# Searching crystals that contain nitrogen for a chosen band gap

Among 15 crystals that contain nitrogen, one with a band gap of 2.122 eV within 0.200 eV is the goal. We compute the band gap candidate by candidate with G0W0@PBE in VASP. A prior relaxation with PBE supplies the crystal structures for these calculations. The following table gives the known mean atomic mass of all candidates.

```
candidate     structure  mean atomic mass (u)
YGa2N3             P3m1                    45
HfInN2F           P-6m2                    68
Al3InN4           P-43m                    31
Sc2AlGaN4            Cm                    30
BN             wurtzite                    12
AlN           NiAs type                    20
InBN2               R3m                    38
Al2BN3             P3m1                    18
GaAlN2             R-3m                    31
Li6Br3N            C2/m                    30
InAlN2            P-4m2                    42
LiZnN      half-Heusler                    29
TiSiN2O            P2_1                    24
ScGa3N4           P-6m2                    39
YAlGaN3              Cm                    38
```

Among crystals that contain nitrogen, a higher mean atomic mass mostly goes with a smaller band gap, as earlier results show. The search uses this to pick candidates.

First in line is AlN, with a calculated band gap of 6.215 eV.

Since the value is too high, the search moves to YGa2N3, whose mean atomic mass is higher at 45 u. Its result is 1.924 eV.

This crystal fits the target of 2.122 eV, and the search concludes after two runs in total.